This work finds, by LDA calculations with SIESTA, the strain along [110] under uniaxial stress for which the maximum zone-centre phonon frequency without LO shift of GaP (zinc blende) equals 372.50 cm⁻¹ to within 0.40 cm⁻¹. We considered exclusively the values -2, -1, 0, +1 and +2 %.

We start at +2 % and obtain 367.67 cm⁻¹. An initial calculation at the limit of the range gave a value below the target. Only settings in one direction are therefore left, and +1 % follows with 367.98 cm⁻¹. Moving further in the same direction, we run at 0 % and obtain 368.51 cm⁻¹. Still short of the target after a step in the right direction, the search continues at -1 %, yielding 372.49 cm⁻¹. With 372.49 cm⁻¹ at -1 %, the target of 372.50 cm⁻¹ is reached in four runs.